## Biaxial strain in the (001) plane required for a target volume per atom in FeCo6Pt7 (P4/mmm)

The question considered is which biaxial strain in the (001) plane brings the volume per atom of FeCo6Pt7 (P4/mmm) to 13.549 Å³, with a tolerance of 0.009 Å³. It is answered by MACE-MPA-0 calculations in MACE. Results exist for the settings -1.5, -1, -0.5 and 0 % only. Intermediate settings were not computed.

A first calculation at 0 % gives 13.607 Å³.

As stretching a crystal usually gives it more volume, and the value obtained so far was too high, the search continued with -0.5 %. The result was 13.555 Å³.

This is within the tolerance, and the search ends here.